## Matching a target transverse speed of sound within a set of crystals of space group P6_3mc

The task is to find, among 14 crystals of space group P6_3mc, a crystal with a transverse speed of sound of 1.791 km/s, within 0.090 km/s. Each candidate is calculated in turn with SevenNet-l3i5 in SevenNet.

The table below gives the known mean atomic mass of each candidate.

| candidate | mean atomic mass (u) |
|---|---|
| MgZnSe2 | 61.9 |
| TiSiC2 | 25.0 |
| HfSiC2 | 57.6 |
| Mg2Hf3O8 | 54.8 |
| Ga2InP3 | 57.9 |
| LaAuPb | 181.0 |
| Ga2InAs3 | 79.8 |
| B4P3N | 18.8 |
| Mg2Ge3O8 | 30.3 |
| CaCdGeP2 | 57.4 |
| CdO | 64.2 |
| MgO | 20.2 |
| MoSiC2 | 37.0 |
| Ga2InN3 | 49.4 |

Earlier results for crystals of space group P6_3mc show that those with a higher mean atomic mass mostly have a lower transverse speed of sound. We use this to guide the choice. For TiSiC2, the first candidate, we obtain 4.011 km/s. Since the result is above the target, we pick a crystal with a higher mean atomic mass, namely CdO (64.2 u). It gives 1.793 km/s. That matches the target of 1.791 km/s, so this is the crystal we were looking for, found after two runs.